This search finds the strain along [010] under uniaxial stress for which TaNb2AsO10 (Pm) reaches a mean nearest-neighbour distance of 1.8353 Å, with a tolerance of 0.0005 Å. Runs use PBEsol in VASP 6.6.1. Permitted settings for the runs are -3, -2, -1 and 0 %. Intermediate values are not available.

Run 1 is at -2 %: 1.8391 Å. Stretching a crystal usually moves its atoms apart. As the value is too high, -3 % is the next setting to try. It gives 1.8353 Å. The result lies within the tolerance, and no further runs are needed.